### Adjusting pressure to reach a target band gap in CO2 (Pa-3)

Calculations at the DD-RSH-CAM level in VASP 6.6.1 are used here to find at which pressure the band gap of CO2 (Pa-3) equals 12.42 eV, within 0.01 eV. These results rest on structures relaxed earlier with HSE06+D3. For now, the runs are limited to the settings 0, 1, 2 and 4 GPa.

At 1 GPa, the first result is 12.54 eV. The result lies above the target. To find out which way to move, a second run is made at 0 GPa, giving 12.68 eV. From the last two runs, a straight line puts the target at about 1.9 GPa. Closest to that is 2 GPa, with a result of 12.47 eV. Since the value moved the right way but fell short, 4 GPa is tried next, with a result of 12.42 eV. The search is complete after four runs, since the value meets the tolerance.